## Finding the biaxial strain in the (010) plane that gives MgZn3O4 (Pm) a chosen density

The aim here is a density of 4.97 g/cm³ for MgZn3O4 (Pm), to within 0.01 g/cm³, by adjusting the biaxial strain in the (010) plane. Each trial is a calculation with rigid-ion Morse in LAMMPS 22 Jul 2025. Only the following settings can be computed: -0.75, 0, +0.75 and +1.5 %.

A first calculation at +1.5 % yields 4.94 g/cm³. The value so far is too low. Since stretching a crystal usually lowers its density, the next setting to try is +0.75 %, on the side this points to. It gives 4.98 g/cm³. With this, the target of 4.97 g/cm³ is met within the tolerance, and no further runs are needed.